For ZnO (zinc blende), the density is to reach 5.948 g/cm³, within 0.030 g/cm³. The pressure needed for this is found with PET-OMat-S+D3(BJ) calculations in UPET. Values can be obtained at 0, 5, 10 and 15 GPa, but not in between.

The first run, at 5 GPa, gives 5.767 g/cm³. The next run uses 15 GPa and gives 6.103 g/cm³. This choice follows from the last result, which was too low, and from the fact that pressure raises the density. A linear estimate from the last two runs puts the target near 10.4 GPa. The closest available setting is 10 GPa, which gives 5.942 g/cm³. This lies close enough to the target of 5.948 g/cm³. The search stops after three runs.